# Finding the pressure that gives InB3As2N2 (R3m) the wanted volume per atom

To find the pressure for which the volume per atom of InB3As2N2 (R3m) equals 11.455 Å³ within 0.050 Å³, we run a series of PBEsol calculations in VASP. We can run calculations at 0, 4, 8, 12 and 16 GPa, and at no other settings.

At 0 GPa, the starting point, the result is 12.283 Å³. So far the value is too high. Since pressure lowers the volume per atom, the next run moves to the side that this points to, with 8 GPa, and gives 11.681 Å³.

From a linear estimate based on the last two runs, the target lies at about 11.0 GPa. Running at 12 GPa, the nearest available setting, yields 11.425 Å³. With the result inside the tolerance around the target of 11.455 Å³, the search is complete.